I ran SevenNet-0 in SevenNet 0.13.0 to find the shear strain between [001] and [110] at which PbO2 (rutile) reaches a mean nearest-neighbour distance of 2.2024 Å. The tolerance was 0.0006 Å. At the moment the only settings I can compute are 0, +1.5, +3 and +4.5 %.

Starting at +3 %, I got 2.1952 Å. The value is below the target. With a single run the direction is unclear, so I tried 0 %. That gives 2.2027 Å. That is close enough to the target of 2.2024 Å, and I stopped there.